### Dependence of the volume per atom of Pt2Si (I4/mmm) on the share of Si replaced by Ge and choice of a working point

The aim of this experiment is to find the share of Si replaced by Ge at which Pt2Si (I4/mmm) has a volume per atom of 15.57 Å³, with a tolerance of 0.06 Å³. The runs use PBEsol in VASP. Within this protocol, a run can be made at each of 0, 25, 50, 75 and 100 %, and at no setting outside this list.

At 75 %, the starting point, the calculation gives 16.14 Å³. The value is too high so far. To learn how it responds, the next run is at 100 %, giving 16.44 Å³. The last two runs, joined by a straight line, point to roughly 28 %. The closest setting that can be used is 25 %, and it yields 15.57 Å³. This value satisfies the tolerance, so the protocol stops at this point.